The aim is to establish the pressure for which the density of HfGeSnC (R3m) lies within 0.020 g/cm³ of 7.787 g/cm³. To this end, runs at several settings were made with PBEsol in GPAW 26.7.0. It should be understood that results can be obtained solely at 0, 1, 2 and 3 GPa.

Starting at 2 GPa, one obtains 7.903 g/cm³.

The value obtained so far is too high. Since pressure raises the density, the next run is made at 0 GPa, which gives 7.739 g/cm³.

According to a straight line through the last two points, the target lies at about 0.6 GPa. Of the available settings, 1 GPa is nearest. It yields 7.822 g/cm³.

Between the adjacent settings 0 GPa and 1 GPa the result passes the target of 7.787 g/cm³, yet neither falls within the tolerance. Interpolating linearly gives about 0.6 GPa as the point where the target would be reached. Of the two, 1 GPa comes closest, at 7.822 g/cm³.